The target is a minimum direct gap of 2.14 eV for In2SiGeO7 (Cm), within 0.02 eV. The setting to vary is the biaxial strain in the (001) plane. Each run uses PBE in GPAW 26.7.0. We can run the calculation at 0, +1.2, +2.4 and +3.6 %, and at no other setting.

First run: at 0 %, the value is 2.26 eV. An extreme setting was tried first. The value there is too high. Only one direction is left open. Setting +1.2 % is run next. It yields 2.15 eV. This is within the tolerance. The search ends.